### Tuning the minimum direct gap of AlB3N4 (C2/m) by pressure

To establish the pressure that gives AlB3N4 (C2/m) a minimum direct gap of 2.00 eV, within 0.02 eV, a series of PBE+D3(BJ) calculations is run in VASP 6.6.1. Calculations are available only at 0, 2, 4 and 6 GPa.

Initially, a run is made at 0 GPa. It returns 2.42 eV.
A value that is too high at the very edge of the range leaves only one direction open. Accordingly, 4 GPa is tried next, with a result of 2.09 eV.
A straight line through the two most recent results suggests the target near 5.1 GPa. The closest available setting is at 6 GPa, and there the value is 2.01 eV.
This is within the tolerance of the target, and the search ends here.

All runs are listed in the following table in the order of their execution.

\begin{tabular}{lr}
\hline
pressure (GPa) & minimum direct gap (eV) \\
\hline
0 & 2.42 \\
4 & 2.09 \\
6 & 2.01 \\
\hline
\end{tabular}